I look among 11 crystals of space group P31m for one with an elastic constant C13 of 71 GPa, to within 8 GPa. Each candidate is calculated in turn with SevenNet-0 in SevenNet. From earlier calculations I already have the volume per atom of each candidate:

| candidate | volume per atom (Å³) |
|---|---|
| Cd6Te3SeS2 | 31.746 |
| PtPb2 | 27.332 |
| Al3GaIn2P5N | 20.376 |
| Al3GaIn2P6 | 22.532 |
| GaIn5As2N4 | 19.013 |
| Ta4CN | 13.844 |
| Hg6Te3SeS2 | 32.632 |
| Ga6AsN5 | 13.472 |
| HfWN | 13.777 |
| Na2SeO | 20.293 |
| Al5GaAs2N4 | 14.500 |

Earlier results for crystals of space group P31m show that those with a larger volume per atom mostly have a lower elastic constant C13. I use this to choose the next candidate.

First candidate: PtPb2. Its elastic constant C13 comes out as 23 GPa. That is below the target. I move to a smaller volume per atom and take Al3GaIn2P6 (22.532 Å³), which gives 48 GPa. Drawing a straight line through the last two points, I expect the target near a volume per atom of 18.116 Å³. I take GaIn5As2N4 (19.013 Å³) and get 59 GPa. A straight line through the last two results puts the target at a volume per atom of about 15.174 Å³. Of the candidates left, Al5GaAs2N4 is nearest (14.500 Å³), and it gives 68 GPa. This is the crystal sought. Search finished after four runs.